## Target minimum direct gap for LuAl2BiO6 (R3): a search over biaxial strain in the (0001) plane

Question: what biaxial strain in the (0001) plane gives LuAl2BiO6 (R3) a minimum direct gap of 3.04 eV, within 0.02 eV? The runs below use PBE as implemented in GPAW 26.7.0. I can run calculations only at the following settings: -2.4, -1.2, 0, +1.2 and +2.4 %.

I start at +1.2 % and obtain 2.95 eV. That is too low, and one run does not show which way to go, so I try +2.4 %. It gives 2.85 eV. Drawing a straight line through the last two results puts the target near +0.1 %. At 0 %, the nearest setting, I obtain 3.05 eV. The value is close enough to 3.04 eV, so I end the search after three runs.